### Matching a target maximum zone-centre phonon frequency without LO shift among crystals that contain copper

Which of 9 crystals that contain copper had a maximum zone-centre phonon frequency without LO shift of 145.9 cm⁻¹, to within 6.0 cm⁻¹, was determined by calculating one candidate at a time with PET-OMat-S in UPET. The table below gave the known mean atomic mass of each candidate.

```
candidate  structure  mean atomic mass (u)
CuPd2Sn         P3m1                  98.8
In4Cu7Pd       P-3m1                  84.2
Cu3Ag3Sn2       Amm2                  94.0
LaZnCu          Imm2                  89.3
TiCu          P4/nmm                  55.7
MnAlCu2      Heusler                  52.3
AlCo2Cu         P3m1                  52.1
Cs4CuRhC4      P-3m1                  74.6
InCuAu2       I4/mmm                 143.1
```

The choice of candidates followed earlier results for crystals that contain copper, in which a higher mean atomic mass mostly came with a lower maximum zone-centre phonon frequency without LO shift.

1. Calculation began with LaZnCu, whose maximum zone-centre phonon frequency without LO shift came out at 163.0 cm⁻¹.
2. This was too high, so a crystal with a higher mean atomic mass came next: Cu3Ag3Sn2, with 94.0 u. It gave 178.1 cm⁻¹.
3. The result for Cu3Ag3Sn2 moved away from the target, against the rule of thumb, so the mean atomic mass was not all that counted. The search went on. Since the value was above the target, the search moved to a higher mean atomic mass with CuPd2Sn, at 98.8 u, which gave 215.5 cm⁻¹.
4. With CuPd2Sn, the result went the wrong way despite the rule of thumb, which showed that the mean atomic mass alone did not settle the matter. The search was continued. A result that high called for a higher mean atomic mass. The next candidate, InCuAu2, with a mean atomic mass of 143.1 u, gave 148.6 cm⁻¹.

This was the crystal that had been looked for, and the search ended.